This search looks for the shear strain between [11-20] and [0001] that brings the mean nearest-neighbour distance of Co3PtSi4 (R3) to 2.3302 Å within 0.0006 Å. All runs use PBEsol in VASP. The available settings were limited to 0, +1.12, +2.25 and +3.38 %.

At 0 %, the first run yields 2.3425 Å. With the first setting already at the limit of the range and its result too high, every remaining candidate lies on one side. Next in line is +2.25 %, with a result of 2.3346 Å. According to a straight line through the two latest runs, the target should be met near +3.5 %. The nearest setting, +3.38 %, gives 2.3300 Å. That result lies close enough to 2.3302 Å, so no further run is needed.